Using PBE in the unnamed code, we calculate the minimum direct gap of 12 crystals of three elements one at a time until one reaches 1.529 eV, within 0.090 eV. For each candidate, the table below lists the formation energy obtained in earlier calculations.

```
candidate         structure  formation energy (eV/atom)
ZrSO                  P2_13                     -2.5129
ZnGeP2                I-42d                     -0.2327
CaTiO3     cubic perovskite                     -3.0788
NbInO4                 Cmmm                     -2.1776
Sc7GaN8                C2/m                     -1.6368
AlGa5N6                  Cm                     -0.5956
Cs2SnI6               Fm-3m                     -1.0577
Mg2As2O7               C2/m                     -1.8361
LiAgF2                I-42d                     -1.9200
Zr3Hf3N8               Imm2                     -1.5327
ScTaO4                P-4m2                     -3.0316
Mg3CdO4                P2/m                     -2.1879
```

Within crystals of three elements, earlier results link a higher formation energy to a smaller minimum direct gap in most cases, which offers a guide for the search.

Starting with ZrSO, we obtain a minimum direct gap of 3.089 eV.

Being above the target, this result leads us to AlGa5N6, which has a higher formation energy of -0.5956 eV/atom. The calculation returns 2.036 eV.

This is too high, so a crystal with a higher formation energy is chosen next: ZnGeP2, with a formation energy of -0.2327 eV/atom. It gives 1.175 eV.

After three runs, the search closes without finding the crystal it was looking for. Judging from the results and the guiding rule, that crystal should have a formation energy somewhere between -0.5956 eV/atom and -0.2327 eV/atom, yet no remaining candidate lies in this interval. The nearest value obtained was 1.175 eV, for ZnGeP2.